**Target effective electron mass in crystals of four elements**

This search looks for an effective electron mass of 0.29 mₑ, within 0.03 mₑ, among 12 crystals of four elements. Each candidate is calculated in turn, using PBEsol in VASP. Earlier calculations provide the minimum direct gap for all candidates, as listed here.

```
candidate	structure	minimum direct gap (eV)
Mg4Te2SeS	Pm	1.56
Al4Sb2AsP	I-42m	0.58
SrTaNO2	P4mm	0.93
Cs3LuBr3Cl3	R3m	4.35
Ga4SiSnO10	Amm2	2.60
NaScSe2O6	Pnma	3.86
Si2Ge3SnN8	C2	2.05
CaMgGe2O6	R-3	4.05
TiGe2SnO6	P4mm	2.43
BeCdSeS	R3m	1.86
AlInC3N6	R3c	2.35
ScTaSn2O6	Pmm2	2.14
```

Among crystals of four elements, a larger minimum direct gap mostly goes with a larger effective electron mass. Earlier results show this, and the search uses it.

First candidate: ScTaSn2O6. Result: 0.33 mₑ. Above the target, so we move to a smaller minimum direct gap. Si2Ge3SnN8 has 2.05 eV and gives 0.28 mₑ. This is the crystal the search looked for.